Finding the strain along [0001] under uniaxial stress that gives GdGa3O6 (R3) a chosen transverse strain

Problem: find the strain along [0001] under uniaxial stress for which the calculated transverse strain of GdGa3O6 (R3) lies within 0.050 % of 0.538 %. Method: PBEsol, in VASP 6.6.1. Only the following settings are available for runs: -2.4, -1.2, +1.2 and +2.4 %.

The run at −1.2 % comes first and gives 0.268 %.

Here a crystal that is stretched in one direction usually shrinks across it. With the value so far too low, that places the next run at −2.4 %, and the result there is 0.544 %. The value falls within the tolerance, so no further runs are needed. In all, the search took two runs.